Identification of a crystal with a specified formation energy among crystals of space group R-3m

The aim is to identify which of 13 crystals of space group R-3m has a formation energy of -2.14 eV/atom, within 0.10 eV/atom. The formation energy is calculated for one candidate at a time with LDA in VASP 6.6.1. The mean atomic mass is known for all candidates, as shown in the table.

```
candidate   mean atomic mass (u)
ZrTi4N5                     35.3
Ta5CN4                      97.3
YTlTe2                     137.1
CuScO2                      35.1
NiRu                        79.9
Ge2SeS3                     53.4
NaTlSe2                     96.3
NiPt2RuSi2                 101.0
CoPdO2                      49.3
ZrTiO4                      33.8
MgZnO2                      30.4
Zr2Ru3N5                    55.6
CsICl2                      82.7
```

Earlier results for crystals of space group R-3m show that those with a higher mean atomic mass mostly have a higher formation energy. This is used to guide the choice of candidates. The search begins with CoPdO2, giving -1.19 eV/atom. To bring the value down, the search moved to a lower mean atomic mass: MgZnO2, with 30.4 u, gave -2.38 eV/atom. A straight line through the last two results put the target at a mean atomic mass of about 34.2 u. Of the remaining candidates, ZrTiO4 came nearest (33.8 u) and gave -3.52 eV/atom. The result for ZrTiO4 moved away from the target, contrary to the rule of thumb, so the mean atomic mass is evidently not the only factor. The search continues. As the last result is too low, ZrTi4N5, with a higher mean atomic mass (35.3 u), was calculated next and gave -2.15 eV/atom. The target of -2.14 eV/atom is thereby met within the tolerance, and this crystal is identified as the one sought.